For Si2Ge3Sn (P3m1), the question is which strain along [0001] under uniaxial stress gives a mean nearest-neighbour distance of 2.4197 Å within 0.0020 Å. Each run is a PBEsol calculation in GPAW. The entries for this crystal cover -2, -1, 0, +1 and +2 % and no other settings.

A first calculation at 0 % yields 2.4371 Å.

The last result is too high. As stretching a crystal usually moves its atoms apart, the next candidate is -1 %, whose run gives 2.4279 Å.

A straight line through the last two runs reaches the target at about -1.9 %. The nearest available setting, -2 %, gives 2.4192 Å.

This is within the tolerance of the target, and the search ends after three runs.